# Which value of the biaxial strain in the (10-10) plane gives MnS (R-3m) the wanted band gap

At which biaxial strain in the (10-10) plane does the band gap of MnS (R-3m) come to 0.396 eV, within 0.003 eV? We answered this with PBEsol calculations in Quantum ESPRESSO 7.5. Only -1.5, 0, +1.5 and +3 % are available as settings for the runs.

At 0 %, the result is 0.380 eV. Too low. The next run, at +1.5 %, shows which way to go: it gives 0.389 eV. A straight line through the last two runs points to about +2.7 %. The run at +3 %, the nearest setting, gives 0.397 eV. This lies within the tolerance, which ends the search after three runs.